### Target maximum zone-centre phonon frequency without LO shift among crystals of space group P3m1

We screen 13 crystals of space group P3m1 for a maximum zone-centre phonon frequency without LO shift of 232 cm⁻¹, within 7 cm⁻¹, calculating one candidate after another with PBE+D3(BJ) in the unnamed code. The bulk modulus of each candidate is known from earlier calculations:

```
candidate    bulk modulus (GPa)
ZrHf2Se5S                  37.0
Zr2SeS3                    38.5
WSnSeS3                    48.4
HfSeS                      37.5
Mo4Te3Se3S2                54.3
Ge2SeS3                    39.6
Ga4Te2SeS                  29.8
Ta2Mo2TeSe7                52.4
NaInBr4                    26.3
TiSnSeS3                   38.7
Cd2BrCl3                   19.9
Ti2Te3Se                   37.8
ReWSeS3                    51.2
```

Among crystals of space group P3m1, a higher bulk modulus has mostly gone with a higher maximum zone-centre phonon frequency without LO shift in earlier results. The search uses this as a guide.

We start with TiSnSeS3, which gives 364 cm⁻¹.

The value is above the target. A candidate with a lower bulk modulus, Cd2BrCl3 at 19.9 GPa, gives 227 cm⁻¹.

This crystal satisfies the target within tolerance and is the one sought.